## Volume per atom search among crystals that contain lead

Which of 13 crystals that contain lead has a volume per atom of 22.2 Å³ within 0.9 Å³? Candidates calculated in turn with PET-MAD-S 1.6 using UPET 0.3.1.

Known mean atomic mass for all candidates:

```
candidate	mean atomic mass (u)
Pb2Bi2Te5 (Cm)	163.4
Cs2SnPbI6 (P4/m)	135.3
Pb2SeS (Pmm2)	131.4
PbBi2Te2S2 (I-4m2)	134.9
Au2Pb (cubic Laves)	200.4
SnPb3S4 (C2/m)	108.6
SnPb4Se5 (I4/mmm)	134.2
PbTiO3 (I4/m)	60.6
Cu2GePbS4 (I-4)	66.9
PbTiO3 (cubic perovskite)	60.6
Y2GaPb2As (Amm2)	122.8
SnPbTe2 (R-3m)	145.3
SnPbTeSe (P4/mmm)	133.1
```

Guide for the search: in earlier results for crystals that contain lead, volume per atom mostly rises with mean atomic mass, a higher mean atomic mass going with a larger volume per atom.

Began with SnPb3S4, which gives 26.3 Å³. Above target, so lower mean atomic mass next: Cu2GePbS4, mean atomic mass 66.9 u, gives 21.7 Å³. Accepted as the crystal looked for. Total: two runs.